Here 11 crystals of four elements are searched for a formation energy of −0.458 eV/atom, within 0.100 eV/atom, with one candidate at a time calculated by SevenNet-0 in SevenNet 0.13.0.

For each candidate, earlier calculations give the volume per atom shown in the table.

| candidate | structure | volume per atom (Å³) |
|---|---|---|
| Sr3TiRuO7 | I4mm | 13.38 |
| MgPb4Te2Se3 | Cm | 30.40 |
| SrCaIr3O8 | R3m | 13.89 |
| TiSiPb2O6 | P4/mmm | 11.59 |
| LaSc2BiO6 | P-3m1 | 15.14 |
| Sc2ZnN2F2 | F-43m | 13.83 |
| ZnCd2HgTe4 | P3m1 | 34.75 |
| Zn2AlCuTe4 | Ama2 | 28.78 |
| Hf2Ti2NbN5 | Imm2 | 10.82 |
| Mg4Zn4Se3S5 | R3m | 22.97 |
| Sr3Hf2SnO9 | P-3m1 | 14.10 |

Among crystals of four elements, a larger volume per atom has mostly gone with a higher formation energy in earlier results, and this guides the search. To begin with, Hf2Ti2NbN5 is calculated and yields −1.636 eV/atom. Next, because the value is too low, comes Mg4Zn4Se3S5, whose volume per atom of 22.97 Å³ is larger. Its result is −1.037 eV/atom. A straight line through the last two results puts the target at a volume per atom of about 34.71 Å³. Of those left, ZnCd2HgTe4 comes nearest (34.75 Å³), and it gives −0.402 eV/atom. The crystal thus meets the target within the tolerance, and the search ended.